A target longitudinal speed of sound among crystals of three elements

Which of 14 crystals of three elements has a longitudinal speed of sound of 7.78 km/s, within 0.30 km/s? We compute the longitudinal speed of sound one candidate at a time with PBE in Quantum ESPRESSO.

From earlier calculations, the candidates have the following mean nearest-neighbour distances:

<table>
<tr><th>candidate</th><th>structure</th><th>mean nearest-neighbour distance (Å)</th></tr>
<tr><td>NiCuSn</td><td>I4/mmm</td><td>2.56</td></tr>
<tr><td>CdAs2O6</td><td>P-31m</td><td>1.93</td></tr>
<tr><td>Al5GaN6</td><td>R3</td><td>1.91</td></tr>
<tr><td>Li4H3Cl</td><td>Pm-3m</td><td>2.26</td></tr>
<tr><td>PbZrO3</td><td>cubic perovskite</td><td>2.27</td></tr>
<tr><td>Al2CuPt</td><td>P2/m</td><td>2.63</td></tr>
<tr><td>YTi3N4</td><td>Pm-3m</td><td>2.22</td></tr>
<tr><td>GaBP2</td><td>P-4m2</td><td>2.12</td></tr>
<tr><td>Al4N3F3</td><td>C2</td><td>1.88</td></tr>
<tr><td>Cs2PbF6</td><td>Fm-3m</td><td>2.38</td></tr>
<tr><td>Rb2WCl6</td><td>Fm-3m</td><td>2.66</td></tr>
<tr><td>Hf3TiO8</td><td>P-43m</td><td>2.01</td></tr>
<tr><td>Zn3Te2Se</td><td>Imm2</td><td>2.55</td></tr>
<tr><td>Si5SnC6</td><td>P3m1</td><td>1.91</td></tr>
</table>

Earlier results show that, for crystals of three elements, the longitudinal speed of sound is mostly lower when the mean nearest-neighbour distance is larger. This guides which candidate comes next.

1. The search begins with NiCuSn, at 4.49 km/s.
2. Below the target, hence Li4H3Cl next, whose mean nearest-neighbour distance of 2.26 Å is smaller. Result: 7.72 km/s.

The result is within tolerance, so this is the crystal sought, and the search ends after two runs.